### On the strain along [1-100] under uniaxial stress required for a given band gap of Al5GaN6 (P31m)

The aim is to find the strain along [1-100] under uniaxial stress at which the band gap of Al5GaN6 (P31m) equals 4.05 eV, within a tolerance of 0.01 eV. The calculations use LDA in CP2K. The set of settings at which calculations were possible is limited to -1, -0.5, 0, +0.5 and +1 %.

The starting point is 0 %, for which the calculation returns 4.08 eV.

As the value is too high and the direction of change is not yet known, a further calculation is performed at +0.5 %. It gives 4.05 eV. This value meets the target of 4.05 eV within the tolerance, so no further runs are required.